The biaxial strain in the (100) plane required for a chosen minimum direct gap in AlTlSe2 (I4/mcm)

The minimum direct gap of AlTlSe2 (I4/mcm) depends on the biaxial strain in the (100) plane. We seek the setting that gives 1.028 eV, within 0.006 eV, using calculations with mBJ in VASP 6.6.1. The geometries were not optimized anew: they had been relaxed beforehand with PBEsol. Runs may be carried out at 0, +0.75, +1.5 and +2.25 %, and at no other settings.

Starting at +2.25 %, we obtain 1.143 eV. The first run was made at the extreme setting, and the value obtained is too high. Only settings on one side remain, so +1.5 % is taken next. It gives 1.101 eV. A straight line through the last two runs reaches the target at about +0.20 %. The nearest available setting is 0 %, which gives 1.025 eV. The result therefore meets the target within the tolerance. In total, three runs were needed.